This study searches for the biaxial strain in the (0001) plane that brings the mean nearest-neighbour distance of AlIn2Sb2As (P3m1) to 2.683 Å, to within 0.001 Å, using PBEsol calculations in VASP. Only the settings 0, +1, +2 and +3 % were available for the runs.

The first run, at 0 %, gives 2.660 Å.

At this point the result is too low. It is known that stretching a crystal usually moves its atoms apart. This points the search toward +1 %, where the value is 2.667 Å.

From the last two runs, a linear estimate puts the target at about +3.3 %. The closest setting available is +3 %, and there the result is 2.683 Å.

This meets the target of 2.683 Å within the tolerance, so the search stops after three runs.

The following table gathers every run from the preceding description, in chronological order.

```
strain (%)  mean nearest-neighbour distance (Å)
0                                         2.660
1                                         2.667
3                                         2.683
```